The aim was to find, among 13 crystals that contain caesium, one whose band gap is 7.040 eV to within 0.200 eV. I used mBJ in VASP 6.6.1 and calculated one candidate at a time. The structures used here were relaxed beforehand with PBE.

The table below gives the known mean atomic mass of every candidate.

| candidate | structure | mean atomic mass (u) |
|---|---|---|
| CsPbF3 | cubic perovskite | 79.4 |
| Cs2PdC2 | P-3m1 | 79.3 |
| Cs2NiPd2Se4 | Fmmm | 94.8 |
| CsInTeSe | Fmmm | 113.6 |
| CsRbCl2O6 | R3m | 38.5 |
| CsRbCdSnI6 | P2/m | 121.1 |
| CsRbMg2F6 | P-6m2 | 38.1 |
| Cs2Se | P2_1/c | 114.9 |
| CsAlH4 | Pnma | 27.3 |
| CsAlH4 | Cmc2_1 | 27.3 |
| CsLiAu2S2 | C2/m | 99.7 |
| CsZr2BiO6 | P4/mmm | 62.0 |
| Cs2GaBSe6 | P2_1 | 82.0 |

I relied on a trend seen in earlier results for crystals that contain caesium: where the mean atomic mass is higher, the band gap mostly falls. The first candidate is CsRbCdSnI6, and its band gap comes out as 1.451 eV. The result lies below the target, so the next candidate was CsRbCl2O6, with a lower mean atomic mass of 38.5 u. Its result is 7.063 eV. This is the crystal sought, with a value that matches 7.040 eV within the tolerance.